Selection among crystals of space group P6_3/mmc by density

Among 11 crystals of space group P6_3/mmc, one with a density of 7.4 g/cm³ to within 0.5 g/cm³ is sought. Candidates are calculated one after another, using PBEsol in the unnamed plane-wave code. The table below gives the known mean atomic mass of every candidate.

```
candidate  mean atomic mass (u)
Nb2AlC                       56
YAl3                         42
Yb                          173
AlNi3                        51
WB2                          68
Os                          190
Nb2InC                       78
CrO2                         28
Nb2GaC                       67
Ti2GeC                       45
ZrPt3                       169
```

Earlier results for crystals of space group P6_3/mmc show that those with a higher mean atomic mass mostly have a higher density. This guides the choice of candidates. For the first candidate, ZrPt3, the density comes out as 17.6 g/cm³. As the result lies above the target, WB2 is chosen next for its lower mean atomic mass of 68 u. It yields 12.6 g/cm³. The result is too high. The next candidate therefore has a lower mean atomic mass: CrO2, at 28 u, which gives 4.4 g/cm³. From the last two results, a linear estimate locates the target at a mean atomic mass of about 43 u. YAl3, at 42 u, is the closest candidate left and gives 3.7 g/cm³. For YAl3, the result departs from the target instead of approaching it. This indicates that the mean atomic mass does not account for everything. The search continues nonetheless. With the value too low, the next choice is Nb2GaC, whose mean atomic mass of 67 u is higher. The calculation gives 7.8 g/cm³. This meets the target within the tolerance, and the crystal sought is thus identified.